**Screening crystals of space group P31m that contain nitrogen by elastic constant C13**

Among 13 crystals of space group P31m that contain nitrogen, the one with an elastic constant C13 of 96.0 GPa, within 2.0 GPa, is sought. The elastic constant C13 is calculated for one candidate at a time, with PET-OMat-S in UPET. Earlier work provides formation energy for each candidate, as listed in the following table.

```
candidate     formation energy (eV/atom)
ScIn5N6                           −0.250
AlIn5N6                           −0.198
Sc2AlIn3N6                        −0.759
ScAl2In3N6                        −0.682
Ga3InSb2N6                         0.111
Al3Ga3As2PN3                      −0.307
Al3GaB2N6                         −1.029
Sc5AlN6                           −1.738
Al2In3BN6                         −0.353
In5BN6                            −0.011
Al5GaP2N4                         −0.815
Ga3InBi2N6                         0.174
ScAl2Ga3N6                        −1.010
```

For crystals of space group P31m that contain nitrogen, earlier results indicate that a higher formation energy mostly goes with a lower elastic constant C13. The candidates are chosen with this in mind.

For Al3Ga3As2PN3, taken first, an elastic constant C13 of 53.2 GPa is found. This is too low. So a crystal with a lower formation energy is taken next: Sc5AlN6, with −1.738 eV/atom. It gives 95.9 GPa. This crystal meets the requirement. The search is finished after two runs.